Target: ionisation energy = 6.379 eV ± 0.060 eV. Candidates: 9 films that contain gallium. Method: PBE+D3 in CP2K 2026.2, one candidate per run. All calculations use structures previously relaxed with PBEsol. The band gap of each candidate is known from earlier calculations and is listed below.

| candidate | crystal structure | film | band gap (eV) |
|---|---|---|---|
| GaInO3(0001) | R-3 | 9.4 Å | 1.9 |
| GaAlN2(010) | Cm | 7.9 Å | 2.3 |
| GaIn2As3(100) | Imm2 | 8.4 Å | 1.0 |
| AlGaInAs3(010) | Imm2 | 8.2 Å | 1.0 |
| Ga2O3(100) | C2/m | 6.0 Å | 2.2 |
| GaP(110) | zinc blende | 9.6 Å | 1.0 |
| Li2Ga2Se3S(010) | Cm | 3.9 Å | 2.8 |
| AlGa2As3(11-20) | P3m1 | 4.0 Å | 1.7 |
| Al2Ga3P5(11-20) | R3m | 7.7 Å | 1.3 |

For films that contain gallium, earlier results indicate that the ionisation energy is mostly higher where the band gap is larger. The search uses this as a guide. Run 1: GaIn2As3(100), 4.881 eV. The result falls short of the target. The next candidate has a larger band gap: GaAlN2(010) (2.3 eV), giving 5.731 eV. Too low. Next: Li2Ga2Se3S(010), with a larger band gap (2.8 eV). Result: 6.367 eV. This crystal is the one sought, and the search ends after three runs.